### Target substitution energy: candidates from point defects in crystals that contain nickel

We are looking for a crystal with a substitution energy of 3.11 eV, give or take 0.10 eV, among 9 point defects in crystals that contain nickel. Each candidate is calculated in turn with r2SCAN, using VASP. For each candidate, the change in volume per atom from previous calculations is listed below.

```json
[
  {"candidate": "ZrNiP2", "crystal structure": "P4/nmm", "defect": "Sb-doped, cell of 32 atoms", "change in volume (%)": 2.3},
  {"candidate": "MgNi2Sb", "crystal structure": "Heusler", "defect": "Ge-doped, cell of 32 atoms", "change in volume (%)": -1.5},
  {"candidate": "Co2NiS4", "crystal structure": "spinel", "defect": "Pd-doped, cell of 28 atoms", "change in volume (%)": 2.0},
  {"candidate": "Al5Ni2", "crystal structure": "P6_3/mmc", "defect": "Ag-doped, cell of 28 atoms", "change in volume (%)": 3.3},
  {"candidate": "Al6CoNi", "crystal structure": "P-6m2", "defect": "Fe-doped, cell of 32 atoms", "change in volume (%)": -0.3},
  {"candidate": "HfNi2Si2", "crystal structure": "I4/mmm", "defect": "Pt-doped, cell of 25 atoms", "change in volume (%)": 2.0},
  {"candidate": "CaNi3O4", "crystal structure": "Pm-3n", "defect": "S-doped, cell of 32 atoms", "change in volume (%)": 3.8},
  {"candidate": "Ni3Si", "crystal structure": "Cu3Au type", "defect": "Sb-doped, cell of 32 atoms", "change in volume (%)": 2.6},
  {"candidate": "Al3Ni", "crystal structure": "Pmmm", "defect": "Ge-doped, cell of 32 atoms", "change in volume (%)": 0.3}
]
```

For point defects in crystals that contain nickel, earlier data show a higher substitution energy mostly accompanying a larger change in volume per atom. That trend informs which candidate comes next.

The calculation for Pd-doped Co2NiS4, the first candidate, gives 0.59 eV. Since that is too low, S-doped CaNi3O4 is run next for its larger change in volume per atom (3.8 %). It gives 3.05 eV. That matches the target of 3.11 eV. Search closed after two runs.